# Searching crystals that contain zinc for a target refractive index at 589 nm

Among 9 crystals that contain zinc, which reaches a refractive index at 589 nm of 3.53 to within 0.08? Calculations with VASP 6.6.1 at the PBEsol level, one crystal at a time, decide it.

Below are the band gaps of the candidates, as found in earlier calculations.

```json
[
  {"candidate": "Mg4ZnHgO6", "structure": "P-3m1", "band gap (eV)": 1.171},
  {"candidate": "Zn3PbSe4", "structure": "Pm-3m", "band gap (eV)": 0.000},
  {"candidate": "ZnSnP2", "structure": "I-42d", "band gap (eV)": 0.817},
  {"candidate": "InGaZnO4", "structure": "R3m", "band gap (eV)": 1.159},
  {"candidate": "ZnSiN2", "structure": "Pna2_1", "band gap (eV)": 3.397},
  {"candidate": "ZnBeSi2As4", "structure": "I-42m", "band gap (eV)": 0.411},
  {"candidate": "ZnCu2GeS4", "structure": "I-4", "band gap (eV)": 0.650},
  {"candidate": "Zr2Zn2CuAg3Se8", "structure": "C2", "band gap (eV)": 0.782},
  {"candidate": "Mg4ZnHgAs4", "structure": "P3m1", "band gap (eV)": 0.000}
]
```

Earlier results show that, for crystals that contain zinc, the refractive index at 589 nm is mostly lower when the band gap is larger. This guides which candidate comes next.

The first candidate is InGaZnO4, with a refractive index at 589 nm of 2.23. Since the value is too low, we pick Zn3PbSe4 with its smaller band gap (0.000 eV) and obtain 3.56. The result is within tolerance, so this is the crystal sought, and the search ends after two runs.